### Using the share of Al replaced by Sc to reach a target lattice parameter a for Al3GaO6 (R3)

The task: find the share of Al replaced by Sc at which Al3GaO6 (R3) has a lattice parameter a of 4.82 Å, give or take 0.02 Å. Calculations with PBEsol, run in VASP 6.6.1, will answer it. You cannot pick any value you like here. Runs are possible at 0, 33.3, 66.7 and 100 %, and at no other settings.

To begin, a run at 33.3 % yields 4.99 Å. Too high so far. One run is not enough to tell the direction, so the next calculation is at 66.7 %, giving 5.12 Å. The last step went the wrong way, so the next run is on the other side, at 0 %. It gives 4.83 Å. Here the result matches the target of 4.82 Å within the tolerance, and the search ends.